We screen 12 crystals that contain copper for a maximum zone-centre phonon frequency without LO shift of 797 cm⁻¹, allowing 8 cm⁻¹, with sequential PET-OMat-S calculations in UPET 0.3.1.

The following table collects the mean nearest-neighbour distance of each candidate as obtained in earlier calculations.

```
candidate           mean nearest-neighbour distance (Å)
Mg3Cu3SeS5 (P3m1)                                  2.34
CuWPb2O6 (I4/m)                                    2.11
MgCuSe2 (R3m)                                      2.46
Ga2Cu2Te3S (C2)                                    2.43
Mn2Al6Cu3Re (C2/m)                                 2.58
Ga4CuAu (Pmn2_1)                                   2.62
GaCuSn (I4mm)                                      2.73
Al2CoCu (Pmn2_1)                                   2.48
CuAuAs (P4/nmm)                                    2.51
MgCuP (P-62m)                                      2.50
Fe4Ni2Cu (R-3m)                                    2.39
TiCoCu (Imma)                                      2.51
```

The choice of candidates follows a trend seen in earlier results for crystals that contain copper. In these, a larger mean nearest-neighbour distance usually comes with a lower maximum zone-centre phonon frequency without LO shift.

The search begins with Ga2Cu2Te3S, which yields 277 cm⁻¹.

A smaller mean nearest-neighbour distance should raise the result, so we calculate CuWPb2O6, with 2.11 Å, and find 797 cm⁻¹.

This makes it the crystal sought, and the search stops here.